For Ta3Ru5W2 (P2/m), the task is to tune the biaxial strain in the (001) plane until the density is 15.05 g/cm³ to within 0.03 g/cm³. The calculations were done with PBE in VASP. The calculations can only be done at -2, -1, 0, +1 and +2 %. Any answer has to come from that set.

First run: -1 %, giving 15.18 g/cm³. The value so far is too high. Since stretching a crystal usually lowers its density, the next setting to try is 0 %, which gave 15.04 g/cm³.

This one is inside the tolerance, which ends the search. For exactly 15.05 g/cm³, interpolation between runs gives a setting of about -0.07 %.